# Adjusting biaxial strain in the (001) plane in Ti2SnPb3O9 (P4mm) until the mean nearest-neighbour distance matches the target

I am searching for the biaxial strain in the (001) plane that brings the mean nearest-neighbour distance of Ti2SnPb3O9 (P4mm) to 2.0319 Å, within 0.0009 Å. Each run is a PBEsol calculation in VASP. I can only run the calculations at -1.5, -1, -0.5 and 0 %.

At -1 % the result is 2.0368 Å.

So far the result is too high. I know that stretching a crystal usually moves its atoms apart, so the next setting to try was -1.5 %. It gave 2.0315 Å. Close enough to 2.0319 Å. Search done.